Setting the strain normal to the plane of Be (hcp) by biaxial strain in the (10-10) plane

This search finds the biaxial strain in the (10-10) plane that gives Be (hcp) a strain normal to the plane of -0.45 %, within 0.08 %. Each run is a MACE-MPA-0 calculation in MACE. The accessible settings are limited to -1.5, -0.75, +0.75 and +1.5 %.

The first run, at -0.75 %, gives 0.43 %. So far the result is too high. Because a crystal that is stretched in a plane usually gets thinner across it, the search moves to +0.75 %. The result there is -0.41 %. This is within the tolerance, so the search ends.